**Search across crystals that contain tin for a given density**

This workflow searches 11 crystals that contain tin for a density of 4.63 g/cm³, accepting results within 0.10 g/cm³. Each candidate is calculated in turn with PW91 in SIESTA. The table below gives the known mean atomic mass of every candidate.

| candidate | structure | mean atomic mass (u) |
|---|---|---|
| Co2AuSn | P-6m2 | 108.4 |
| Ba2ZrSnO6 | P4/mmm | 58.1 |
| Ge5Sn7 | P3m1 | 99.5 |
| Sr3ZrSn2O9 | Cmmm | 49.0 |
| NaSn2 | I4/mmm | 86.8 |
| Si2Sn2Pb | R3m | 100.2 |
| Si2SnC3 | P3m1 | 35.2 |
| TaSnS4 | Cmmm | 71.3 |
| ZrSnPb2O6 | R3m | 72.0 |
| Li2In3Sn2Pb | Pmmm | 100.4 |
| Zr5Sn3 | P6_3/mcm | 101.5 |

The search draws on a trend seen in earlier results for crystals that contain tin, where a higher mean atomic mass mostly comes with a higher density.

We begin with TaSnS4, which gives 5.13 g/cm³. Since the value is too high, Ba2ZrSnO6 is tried next because of its lower mean atomic mass of 58.1 u. Its result is 6.44 g/cm³. This goes against expectation: Ba2ZrSnO6 brings the value further from the target, so factors other than the mean atomic mass play a part. The search proceeds. As the value exceeds the target, a crystal with a lower mean atomic mass is chosen next. This is Si2SnC3, at 35.2 u, and the result is 4.64 g/cm³. With this result inside the tolerance, the crystal sought has been found.